## Screening antimony-doped crystals for a target change in volume per atom

Among 14 antimony-doped crystals, one with a change in volume per atom of 0.84 % ± 0.10 % is sought. Each candidate is calculated in turn, using PBE+D3(BJ) in the unnamed plane-wave code. The table below lists the distance to the site's neighbours of every candidate, taken from earlier calculations.

```
candidate    crystal structure                                                                defect  mean distance to neighbours (Å)
TaW3Se4S4                 P3m1                                            Sb-doped, cell of 36 atoms                            2.721
WMo2SnTe8                   Pm                                            Sb-doped, cell of 24 atoms                            2.802
W3MoS8                    Imm2                                            Sb-doped, cell of 48 atoms                            2.546
W3MoTe8                     Pm                                            Sb-doped, cell of 24 atoms                            2.801
PtSeS                     C2/m                                            Sb-doped, cell of 36 atoms                            2.650
Mo4Te3Se2S3                 Cm                                            Sb-doped, cell of 24 atoms                            2.776
Zr2TeS3                   P3m1    Sb-doped, +3% biaxial strain in the (0001) plane, cell of 24 atoms                            2.868
Mo2TeSe3                  P3m1  Sb-doped, −1.5% biaxial strain in the (0001) plane, cell of 54 atoms                            2.735
Mo4TeSe4S3                  Cm                                            Sb-doped, cell of 24 atoms                            2.760
In4Te2SeS                 P3m1                                            Sb-doped, cell of 32 atoms                            2.790
PdBi2                   I4/mmm   Sb-doped, −1.2% biaxial strain in the (001) plane, cell of 27 atoms                            3.326
Ga4TeSe2S                 P3m1                                            Sb-doped, cell of 32 atoms                            2.604
Ga2TeSe                   P3m1                                            Sb-doped, cell of 48 atoms                            2.625
WMoS2O2                  P-6m2    Sb-doped, −1% biaxial strain in the (0001) plane, cell of 24 atoms                            2.236
```

Earlier results for antimony-doped crystals show that those with a larger distance to the site's neighbours mostly have a smaller change in volume per atom. This guides the choice of candidates.

First candidate: Sb-doped Mo2TeSe3. Its change in volume per atom is -0.31 %.

The value is too low. Sb-doped W3MoS8, with a smaller distance to the site's neighbours of 2.546 Å, comes next and gives 1.93 %.

Linear estimate: target at distance to the site's neighbours ≈ 2.638 Å. The closest remaining candidate, Sb-doped PtSeS at 2.650 Å, gives 0.85 %.

Sb-doped PtSeS meets the target of 0.84 % with 0.85 %, after three runs.